I now ask what pressure brings the lattice parameter c of GaAlSb2 (P-4m2) to 6.113 Å, allowing a tolerance of 0.010 Å. To find out, I carried out a series of PBEsol calculations in CP2K. Calculations are available only at the following settings: 0, 2, 4 and 6 GPa.

The run at 0 GPa, with which I began, gives 6.183 Å. The value so far is too high. Since pressure usually shortens the lattice parameters, I move to 2 GPa, which gives 6.109 Å. This meets the target of 6.113 Å within the tolerance, which concludes the search.